I ask at which biaxial strain in the (0001) plane the volume per atom of Sn2SeS3 (R-3m) reaches 23.87 Å³, within 0.09 Å³, and answer this with MACE-MPA-0 calculations in MACE. Only the settings -2.4, -1.2, 0, +1.2 and +2.4 % could be computed, so the answer has to be chosen from among them.

My first run, at 0 %, gives 24.79 Å³. At this point my result was too high. It is known that stretching a crystal usually gives it more volume, so the next setting I chose was -1.2 %, and it yielded 24.32 Å³. Drawing a straight line through the two most recent results, I place the target at about -2.3 %. The calculation at -2.4 %, the closest setting available, yields 23.86 Å³. This is close enough to 23.87 Å³ to meet the tolerance, and I stopped there.